Searching over the strain along [100] under uniaxial stress for a wanted mean nearest-neighbour distance of MgZnGeO4 (Imma)

The mean nearest-neighbour distance of MgZnGeO4 (Imma) depends on the strain along [100] under uniaxial stress. We look for the strain along [100] under uniaxial stress that gives 1.937 Å, within 0.001 Å. For this we run PBEsol calculations in GPAW 26.7.0. Only a fixed set of settings is available. These are -2, -1, 0, +1 and +2 %.

The first setting tried is -1 %. It yields 1.935 Å. So far the result is too low. Since stretching a crystal usually moves its atoms apart, we move to +1 %. The result is 1.940 Å. The last two runs give a linear estimate of about -0.2 %. The nearest available setting is 0 %. There we get 1.937 Å. The tolerance is met. The search took three runs in total.